The search covers 14 crystals of space group I-4 that contain oxygen and seeks an elastic constant C33 of 283.86 GPa, within 9.00 GPa. The elastic constant C33 of each candidate is calculated separately with MACE-MPA-0 in MACE 0.3.16. The formation energy of the candidates, as obtained in earlier calculations, is summarised in the following table.

```json
[
  {"candidate": "HfGe2SnO8", "formation energy (eV/atom)": -2.226},
  {"candidate": "Zn4SiGeO8", "formation energy (eV/atom)": -1.936},
  {"candidate": "Al4As3PO16", "formation energy (eV/atom)": -2.327},
  {"candidate": "GaPO4", "formation energy (eV/atom)": -2.314},
  {"candidate": "HfSi2SnO8", "formation energy (eV/atom)": -2.730},
  {"candidate": "ScHf2TaO8", "formation energy (eV/atom)": -3.483},
  {"candidate": "ScTa2AlO8", "formation energy (eV/atom)": -3.148},
  {"candidate": "Mg4SiGeO8", "formation energy (eV/atom)": -2.684},
  {"candidate": "AgSiBO4", "formation energy (eV/atom)": -2.178},
  {"candidate": "ZnCu2SnO4", "formation energy (eV/atom)": -1.058},
  {"candidate": "Cu4SiGeO8", "formation energy (eV/atom)": -1.274},
  {"candidate": "ScNbGe2O8", "formation energy (eV/atom)": -2.428},
  {"candidate": "HfZn4SiO8", "formation energy (eV/atom)": -2.204},
  {"candidate": "HfNbGe2O8", "formation energy (eV/atom)": -2.482}
]
```

Among crystals of space group I-4 that contain oxygen, a higher formation energy mostly goes with a smaller value of elastic constant C33, according to earlier results. The search makes use of this.

For Al4As3PO16, the first candidate, the calculation gives 52.05 GPa.

To raise the value, the next candidate is ScTa2AlO8, with a lower formation energy of -3.148 eV/atom. Its result is 215.12 GPa.

This result is too low, so the next candidate has a lower formation energy: ScHf2TaO8, with -3.483 eV/atom. It gives 286.17 GPa.

This crystal matches the target 283.86 GPa, so the search stops here after three runs.